Among 13 crystals of space group P-6m2, we look for one with a maximum zone-centre phonon frequency without LO shift of 331.6 cm⁻¹ within 10.0 cm⁻¹. The maximum zone-centre phonon frequency without LO shift is calculated for one candidate at a time with PET-OMat-S in UPET. Previous calculations give the mean nearest-neighbour distance of all candidates. They are shown in the following table.

| candidate | mean nearest-neighbour distance (Å) |
|---|---|
| TiCo6W | 2.49 |
| CaLiAs | 2.72 |
| MnFe2Co | 2.41 |
| Ti4MoN5 | 2.13 |
| Mn6AlSn | 2.55 |
| Mg2In3Ag3 | 2.99 |
| TiMo2N3 | 2.16 |
| TaNbGaCo3 | 2.50 |
| ScGa3C3 | 2.03 |
| Co2PI | 2.42 |
| NiPtRu2 | 2.59 |
| Cr5W2N7 | 2.07 |
| VIn2CS | 2.45 |

We rely on a trend found in earlier results for crystals of space group P-6m2. A larger mean nearest-neighbour distance there mostly comes with a lower maximum zone-centre phonon frequency without LO shift. This trend informs which candidate to try.

Candidate 1 is ScGa3C3. Its maximum zone-centre phonon frequency without LO shift is 594.2 cm⁻¹. Since the value is too high, TiCo6W is taken next for its larger mean nearest-neighbour distance of 2.49 Å. The result is 286.6 cm⁻¹. Drawing a straight line through the last two results gives a mean nearest-neighbour distance near 2.42 Å. Co2PI, with a mean nearest-neighbour distance of 2.42 Å, is the nearest candidate left and yields 331.6 cm⁻¹. This value is within the tolerance. The search ends with this crystal, after three runs.